Pressure as a means of setting the mean nearest-neighbour distance of YAlIn2N4 (I4/mmm)

This study seeks the pressure that brings the mean nearest-neighbour distance of YAlIn2N4 (I4/mmm) to 2.1385 Å, within 0.0010 Å, by means of MACE-MPA-0+D3(BJ) calculations with MACE. The set of settings at which runs were possible comprises 0, 2, 4 and 8 GPa and no others.

We begin at 0 GPa, which gives 2.1592 Å. The current value is too high. As pressure usually brings the atoms closer together, the appropriate next setting is 2 GPa, for which the calculation returned 2.1540 Å. A linear estimate based on the last two runs places the target near 8.0 GPa. The closest available setting is 8 GPa, which yields 2.1391 Å. This value lies within the tolerance, and the search therefore ends after three runs.